**Which biaxial strain in the (0001) plane yields the wanted volume per atom for Li2NbBiO6 (R3)**

Task: find the biaxial strain in the (0001) plane at which the volume per atom of Li2NbBiO6 (R3) reaches 12.20 Å³, within 0.04 Å³. Calculations with PBEsol in VASP answer this. Runs are possible only at 0, +1.2, +2.4 and +3.6 %.

The first run, at 0 %, gives 11.90 Å³.

Because stretching a crystal usually gives it more volume, a value that is too low calls for a move toward +1.2 %. There the result is 12.17 Å³. That is within the tolerance of the target, so the search ends.